**Crystals that contain selenium with a prescribed minimum direct gap**

Task: find, among 10 crystals that contain selenium, a crystal whose minimum direct gap is 0.6 eV (tolerance 0.1 eV). Method: HSE06, program: unnamed code, one candidate per run. The crystal structures had been relaxed with PBEsol beforehand.

The mean atomic mass is already known for each candidate and is listed below.

| candidate | structure | mean atomic mass (u) |
|---|---|---|
| LiAlCo4Se8 | F-43m | 64 |
| LaNbSe4 | C2/c | 91 |
| Cu4SeO | P-43m | 58 |
| Y2Se3 | P-3m1 | 83 |
| MoSe3O12 | P4 | 33 |
| PdPt3TeSe3 | Pm | 132 |
| PbSe | rock salt | 143 |
| ZnCd3SeS3 | R3m | 72 |
| Cd4Hg2Te3Se3 | P3m1 | 123 |
| KLiSe | P4/nmm | 42 |

For crystals that contain selenium, earlier results indicate that the minimum direct gap is mostly smaller where the mean atomic mass is higher. The choice of candidates follows this trend.

1. For LiAlCo4Se8, the first candidate, the calculated minimum direct gap is 1.7 eV.
2. Too high. Next is a crystal with a higher mean atomic mass, namely Y2Se3 (83 u), which gives 2.3 eV.
3. Y2Se3 breaks the rule of thumb: its result is further from the target. Other factors than the mean atomic mass matter here. The search continues. To lower the result, PbSe is taken next, with a higher mean atomic mass of 143 u. It gives 0.6 eV.

This crystal meets the target 0.6 eV within the tolerance, so it is the one sought. The search ends after three runs.